AlN (P4_2/mnm): setting the lattice parameter c by share of Al replaced by Sc

For AlN (P4_2/mnm), the question is which share of Al replaced by Sc gives a lattice parameter c of 3.5345 Å, to within 0.0200 Å. It is answered with HISS calculations in the unnamed code. The available settings are limited to 0, 25, 50, 75 and 100 %.

The first run, at 25 %, gives 3.1765 Å. This is too low, and one run does not show which way to move, so a second run is made at 50 %. It gives 3.2690 Å. That moved towards the target but fell short. Going further, to 75 %, gives 3.3885 Å.

The last step helped but did not reach the target. The next run, at 100 %, gives 3.5416 Å. This is within the tolerance, so the search ends. For exactly 3.5345 Å, interpolation between the runs gives a setting of about 98.8 %.